This workflow searches 9 crystals that contain sulfur for a formation energy of -0.6800 eV/atom, accepting results within 0.0300 eV/atom. Each candidate is calculated in turn with LDA in SIESTA.

Values of mean nearest-neighbour distance from earlier calculations are available for all candidates:

| candidate | structure | mean nearest-neighbour distance (Å) |
|---|---|---|
| Li3PS4 | I-42m | 2.1848 |
| Pt2Te2SeS | P3m1 | 2.5672 |
| WSeS | P3m1 | 2.4498 |
| MgPbS2 | P3m1 | 2.5373 |
| Zn6Se5S | P3m1 | 2.3800 |
| Hg6TeS5 | P31m | 2.5478 |
| TaMoS4 | Pmmn | 2.4060 |
| MoSnS4 | P2_1/m | 2.4682 |
| Cd5Hg3SeS7 | P3m1 | 2.5141 |

The search draws on a trend seen in earlier results for crystals that contain sulfur, where a larger mean nearest-neighbour distance mostly comes with a higher formation energy.

1. The first candidate is TaMoS4, with a calculated formation energy of -1.2573 eV/atom.
2. The result lies below the target. We therefore move to a larger mean nearest-neighbour distance and try Pt2Te2SeS (2.5672 Å), which gives -0.3533 eV/atom.
3. Linear estimate for the mean nearest-neighbour distance at the target: about 2.5089 Å. Nearest remaining candidate: Cd5Hg3SeS7, at 2.5141 Å, giving -0.5512 eV/atom.
4. A linear estimate from the last two results suggests a mean nearest-neighbour distance of roughly 2.4795 Å. The nearest remaining candidate is MoSnS4, at 2.4682 Å, which yields -0.6771 eV/atom.

This is the crystal the search was looking for, so it ends here.